We search 15 crystals that contain zinc for a minimum direct gap of 1.02 eV, within 0.10 eV. The calculations use WC in FLEUR MaX-R8.1. One candidate is done at a time. Before these calculations, the structures were relaxed with PBE. The mean atomic mass of each candidate is already known:

```json
[
  {"candidate": "ZnGeN2 (R-3m)", "mean atomic mass (u)": 42},
  {"candidate": "ZnS (zinc blende)", "mean atomic mass (u)": 49},
  {"candidate": "MgZnSeS (Pmm2)", "mean atomic mass (u)": 50},
  {"candidate": "Zn4HgS5 (R3m)", "mean atomic mass (u)": 62},
  {"candidate": "ZnPbTeSe (P3m1)", "mean atomic mass (u)": 120},
  {"candidate": "MgZnSe2 (R-3m)", "mean atomic mass (u)": 62},
  {"candidate": "ZnCd3S4 (P-43m)", "mean atomic mass (u)": 66},
  {"candidate": "Zn3CdS4 (P3m1)", "mean atomic mass (u)": 55},
  {"candidate": "MgZnO2 (R-3m)", "mean atomic mass (u)": 30},
  {"candidate": "ZnBeTeSe (P3m1)", "mean atomic mass (u)": 70},
  {"candidate": "MgZnF4 (Cmmm)", "mean atomic mass (u)": 28},
  {"candidate": "ZnS (wurtzite)", "mean atomic mass (u)": 49},
  {"candidate": "Mg2ZnO3 (C2/m)", "mean atomic mass (u)": 27},
  {"candidate": "MgZn4O5 (R-3m)", "mean atomic mass (u)": 37},
  {"candidate": "ScZnInC2 (P-4m2)", "mean atomic mass (u)": 50}
]
```

For crystals that contain zinc, a higher mean atomic mass mostly goes with a smaller minimum direct gap. We use this to pick the next candidate.

1. First candidate: ZnS (zinc blende), giving 1.84 eV.
2. The result is above the target. So the next pick is ZnCd3S4, with a higher mean atomic mass of 66 u. It gives 1.04 eV.

This crystal matches the target 1.02 eV. The search stops after two runs.